At which biaxial strain in the (001) plane does the density of ZrHfW2Mo2 (Imm2) reach 12.70 g/cm³, within 0.01 g/cm³? This section answers the question with PBEsol calculations in GPAW 26.7.0. You may choose only among 0, +0.75, +1.5 and +2.25 %, since no other settings can be run.

The search begins with a run at 0 %, which gives 12.87 g/cm³. We know that stretching a crystal usually lowers its density. With the current value too high, this points to +0.75 % as the next setting, which gives 12.78 g/cm³. A linear estimate from the last two runs puts the target near +1.42 %. The nearest setting we can use is +1.5 %. It gives 12.70 g/cm³. Since this is close enough to 12.70 g/cm³, the search is complete.